Pressure as a handle on the lattice parameter b of NbTeO (Pmn2_1)

At which pressure does the lattice parameter b of NbTeO (Pmn2_1) come to 5.26 Å, within 0.02 Å? Calculations with PBEsol in VASP answer this. Keep in mind that calculations are possible at 0, 5, 10 and 20 GPa only.

The search begins at 0 GPa, which gives 5.37 Å.
So far the result is too high, and it is known that pressure usually shortens the lattice parameters. The search therefore continues with 10 GPa and obtains 5.17 Å.
From a linear estimate based on the last two runs, the target lies near 5.5 GPa. The closest setting we can use is 5 GPa, giving 5.25 Å.
This result lies within the tolerance, and the search ends here.